Target: a band gap of 0.541 eV for SnSb2Te4 (single layer), within 0.002 eV. The setting varied is biaxial strain in its plane, and each run is carried out with LDA in GPAW 26.7.0. The permitted settings are fixed at 0, +0.75, +1.5 and +3 %, and no other values can be requested.

The first run, at 0 %, gives 0.545 eV.
The first run used a setting at the end of the available range, and its result was too high. Only settings on one side therefore remain, and the next to try is +1.5 %, which gives 0.459 eV.
The runs at 0 % and +1.5 % fall on either side of the target. A run at +0.75 %, which lies between them, yields 0.533 eV.
As the neighbouring settings 0 % and +0.75 % bracket 0.541 eV but both miss the tolerance, the search closes without a result. The nearest value is 0.545 eV, obtained at 0 %, and a straight line between the two results meets the target at approximately +0.25 %.